Calculations with RPBE, performed in VASP 6.6.1, are used to determine the biaxial strain in the (0001) plane at which Ni3SnPbS2 (R-3m) attains a volume per atom of 18.29 Å³, to within 0.02 Å³. The set of settings at which calculations were possible is limited to -1.2, 0, +1.2 and +2.4 %.

The starting point is 0 %, for which the calculation returns 18.40 Å³. The value obtained so far is too high. Since stretching a crystal usually gives it more volume, the next run uses -1.2 %, which gives 18.29 Å³. The target is thus reached within the tolerance, and the search ends here.